## Search for the thickness of a film with (100) faces that gives TiSnO4 (Pmn2_1) a target band gap

At which thickness of a film with (100) faces does TiSnO4 (Pmn2_1) have a band gap of 1.575 eV? A deviation of up to 0.010 eV is accepted. The search uses PBEsol+U calculations run in SIESTA 5.4.2. Structures were not relaxed in this step. They had been relaxed beforehand with PBEsol. The set of accessible settings is limited to 4.6, 6.2, 7.7 and 9.2 Å.

The first run is made at 9.2 Å. It gives 1.362 eV. Run 1 used the outermost setting. The value was below the target. Settings past this end do not exist. The search therefore continues inward with 7.7 Å. This run gives 1.432 eV. The result moved toward the target but did not reach it. So the search continues to 6.2 Å. It gives 1.575 eV. This matches the target of 1.575 eV closely enough. The search ends.